I want the lattice parameter c of NaS (P6_3/mmc) to come to 9.753 Å, within 0.030 Å, and I search for the pressure that achieves this with optB88-vdW calculations in CP2K. Runs are available at 0, 2, 4 and 6 GPa and at no other setting.

My first run, at 0 GPa, gives 10.205 Å.

The current result is too high. I use the fact that pressure usually shortens the lattice parameters to choose the side, and run 2 GPa. The result is 9.938 Å.

Drawing a straight line through the last two results, I expect the target near 3.4 GPa. I run the closest available setting, 4 GPa, and get 9.742 Å.

Close enough: the search finishes here, after three runs in total.